Calculations with PBEsol in VASP are used to find the share of Si replaced by Sb at which the lattice parameter a of CaSi (Cmcm) matches 4.516 Å, with a tolerance of 0.003 Å. Runs were possible at 0, 6.25, 12.5 and 25 % only, and the discussion below is confined to these settings.

At 0 %, the initial calculation yields a value of 4.479 Å. With the initial run placed at the end of the range and its result lying below the target, every remaining candidate setting lies on a single side. Of these, 6.25 % is taken next, and it gives 4.493 Å. A linear estimate based on the last two runs places the target near 16.5 %. The closest setting that can be used is 12.5 %, and there the result is 4.517 Å. With this result, the target of 4.516 Å is met within the tolerance, and the search concludes after three runs.

The entries below correspond to the runs just described and are given in the order of execution.

```
share replaced (%)	a (Å)
0	4.479
6.25	4.493
12.5	4.517
```